Problem: determine the thickness of a film with (110) faces that gives Mg4ZnO5 (I4/m) a band gap of 2.38 eV ± 0.03 eV. Method: PBEsol, as run in VASP. The setting can take only the values 4.7, 9.4, 14.2 and 18.9 Å, and each run uses one of these.

Starting at 4.7 Å, the calculation gives 1.91 eV.
An extreme setting was used first, and the value it produced is below the target. Because no setting lies further out, the search proceeds inward to 14.2 Å, which gives 2.48 eV.
With the target enclosed by the runs at 4.7 Å and 14.2 Å, we run at 9.4 Å, which lies between them, and obtain 2.40 eV.
Since this value is within the tolerance, no further run is needed. In total, the search took three runs.